## Tuning the effective hole mass of SiGe3O8 (C2) by biaxial strain in the (010) plane

Calculations with r2SCAN, carried out in VASP 6.6.1, are used to find the biaxial strain in the (010) plane at which SiGe3O8 (C2) has an effective hole mass of 2.99 mₑ, to within 0.01 mₑ. The geometries on which these values rest were obtained by relaxation with PBE. At settings other than -1.6, -0.8, 0, +0.8 and +1.6 %, no runs could be done.

Starting at 0 %, one obtains 2.93 mₑ.

Being too low, the result calls for a change of setting whose direction is not yet known. The run at +1.6 % gives 2.99 mₑ.

With this value the tolerance is met, and the search is complete.